At which strain along [0001] under uniaxial stress does the band gap of AlGaO3 (R3c) reach 3.853 eV, within 0.007 eV? Calculations with LDA in CP2K answer this. The structures entering these calculations are those obtained earlier by relaxation with PBEsol. Calculations can be done at -3, -1.5, 0, +1.5 and +3 % and at no other setting.

Starting at 0 %, the result is 3.782 eV. The value is too low. Since a single run does not show the direction, a second one follows at -1.5 % and gives 3.836 eV. The direction was right, but the step was too short. A run further on, at -3 %, gives 3.854 eV. The result lies close enough to 3.853 eV, so the search stops after three runs. Interpolation between the runs places an exact value of 3.853 eV at about -2.92 %.